# Finding the biaxial strain in the (100) plane that gives YScAl2N4 (Pmm2) a chosen mean nearest-neighbour distance

We want the biaxial strain in the (100) plane at which YScAl2N4 (Pmm2) has a mean nearest-neighbour distance of 2.1040 Å, with a tolerance of 0.0007 Å. Each run is a PBE calculation in VASP 6.6.1. For this question, the set of allowed settings is fixed: -2.25, -1.5, -0.75 and 0 %.

The first setting tried is 0 %, which gives 2.1124 Å. At this point the result is too high. It is known that stretching a crystal usually moves its atoms apart. Applying this, the next setting is -1.5 %, and the run gives 2.1053 Å. The direction was right, but the step was too small. A run at -2.25 %, further in the same direction, gives 2.1019 Å. Settings -2.25 % and -1.5 % bracket the target of 2.1040 Å, yet both results lie outside the tolerance, and no setting exists between them. The best available result is therefore 2.1053 Å, obtained with -1.5 %. Drawing a straight line between the two results gives about -1.79 % as the point where the target would be reached.